To find a crystal among 10 crystals that contain hydrogen with a volume per atom of 15.3 Å³ to within 0.5 Å³, sequential PBE+D3(BJ) calculations were carried out in VASP 6.6.1.

The previously known mean atomic mass of the candidates is tabulated below.

```
candidate          mean atomic mass (u)
Sn8HSe8 (F-43m)                      93
MgH16Cl2O8 (P1)                       9
HSe (P3_121)                         40
H4C5 (P2_1/c)                         7
HgH4C4N2Cl2 (P-1)                    27
H4BrN (P-43m)                        16
Zr4HSe8 (P-3m1)                      77
HCl4 (Im-3m)                         29
MgH2 (fluorite)                       9
HC2 (P6/mmm)                          8
```

For crystals that contain hydrogen, earlier results indicated that the volume per atom was mostly larger when the mean atomic mass was higher. The choice of candidates followed this trend. For Sn8HSe8, calculated first, the volume per atom came out as 24.9 Å³. Since the value exceeded the target, the next candidate was chosen with a lower mean atomic mass. The calculation for HSe (40 u) yielded 14.1 Å³. The value lay below the target, and the search moved to a higher mean atomic mass. The candidate Zr4HSe8, with a mean atomic mass of 77 u, gave 21.8 Å³. The search terminated after three runs without identifying the wanted crystal. Its mean atomic mass was constrained by the results and the guiding rule to lie between 40 u and 77 u, yet the untried candidates all lay outside this range. The result closest to it was 14.1 Å³, obtained for HSe.